Target mean nearest-neighbour distance of ZnO (zinc blende) and the strain along [111] under uniaxial stress that yields it

Calculations with MACE-MPA-0+D3(BJ) in MACE determine at which strain along [111] under uniaxial stress the mean nearest-neighbour distance of ZnO (zinc blende) comes to 1.9914 Å within 0.0005 Å. The available settings are limited to -4.5, -3, -1.5 and 0 %.

A first run at -3 % gives a value of 1.9835 Å.

We know that stretching a crystal usually moves its atoms apart. As the present value is too low, the search continues with 0 % and obtains 1.9915 Å. This lies within the tolerance of the target, and the search ends here.